**Screening point defects in crystals that contain aluminium by substitution energy**

We search 15 point defects in crystals that contain aluminium for a substitution energy of 1.33 eV, with a tolerance of 0.10 eV. Candidates are calculated one by one using PBEsol in Quantum ESPRESSO.

Previous calculations provide the distance to the site's neighbours of each candidate. The table lists them.

```
candidate    crystal structure                      defect  mean distance to neighbours (Å)
AlPtMo6                   Pm-3  In-doped, cell of 32 atoms                             2.81
V2AlAuO7                    C2  Mo-doped, cell of 33 atoms                             1.81
Al3GaSbAs2P                 Pm  Cd-doped, cell of 32 atoms                             2.63
ScAlO3                     R32  Ga-doped, cell of 40 atoms                             2.02
Al6O                      R-3m   F-doped, cell of 28 atoms                             1.96
TaAlO4                    Cmmm  Ti-doped, cell of 24 atoms                             1.96
Al4CoNiRu2                R-3m  Mn-doped, cell of 32 atoms                             2.47
Al2SbAs                  P-4m2  Te-doped, cell of 32 atoms                             2.75
YAlPd                    P-62m  Li-doped, cell of 27 atoms                             2.93
Nb3Al                    Pm-3n  Ti-doped, cell of 32 atoms                             2.98
ScAl2GaN4                 P3m1  Mg-doped, cell of 32 atoms                             2.07
Al4CuPt                   R-3m  Si-doped, cell of 24 atoms                             2.72
Al3Ga2InN6                P3m1  Ge-doped, cell of 36 atoms                             1.90
AlN                   wurtzite   C-doped, cell of 36 atoms                             1.96
CaAl2              cubic Laves  In-doped, cell of 24 atoms                             2.89
```

Among point defects in crystals that contain aluminium, a larger distance to the site's neighbours has mostly gone with a lower substitution energy in earlier results. The search uses this to choose candidates. We start with C-doped AlN and obtain a substitution energy of 5.11 eV. The value is too high. Ti-doped Nb3Al, with a larger distance to the site's neighbours of 2.98 Å, comes next and gives −0.12 eV. A straight line through the last two results puts the target at a distance to the site's neighbours of about 2.70 Å. Of those left, Si-doped Al4CuPt comes nearest (2.72 Å), and it gives 0.24 eV. The value is too low. Mn-doped Al4CoNiRu2, with a smaller distance to the site's neighbours of 2.47 Å, comes next and gives 1.32 eV. This is the crystal the search was looking for.